### Biaxial strain in the (001) plane as a control parameter for the density of BaSrTi2O6 (Imm2)

For BaSrTi2O6 (Imm2), the biaxial strain in the (001) plane is sought at which the density comes to 5.305 g/cm³, with a tolerance of 0.010 g/cm³. Each run is a MACE-MPA-0 calculation in MACE. Calculations are available only at -1.5, -0.75, 0, +0.75 and +1.5 %.

The search starts at −1.5 %, where the result is 5.475 g/cm³.

It is known that stretching a crystal usually lowers its density. Given a result that is too high, the search continued with 0 %, which gave 5.359 g/cm³.

From a linear estimate through the last two points, the target lies at about +0.70 %. The next run therefore uses +0.75 % and gives 5.300 g/cm³.

The result is close enough to 5.305 g/cm³ to lie within the tolerance, so the search stops here.